### Tuning the density of MnNiSi (P6_3/mmc) by pressure

At which pressure does the density of MnNiSi (P6_3/mmc) come to 7.11 g/cm³, within 0.01 g/cm³? Calculations with PBEsol in VASP 6.6.1 answer this. Runs are available only at the following settings: 0, 1.5, 3 and 6 GPa.

The first run, at 0 GPa, gives 7.06 g/cm³.

The value so far is too low. Since pressure raises the density, the next setting to try is 3 GPa, and it gives 7.16 g/cm³.

Drawing a straight line through the last two results puts the target near 1.5 GPa. The closest setting on offer is 1.5 GPa, and it gives 7.11 g/cm³.

That is within the tolerance, so the search ends here.

Here is the full list of runs, kept in the order in which they were made.

```
pressure (GPa)	density (g/cm³)
0	7.06
3	7.16
1.5	7.11
```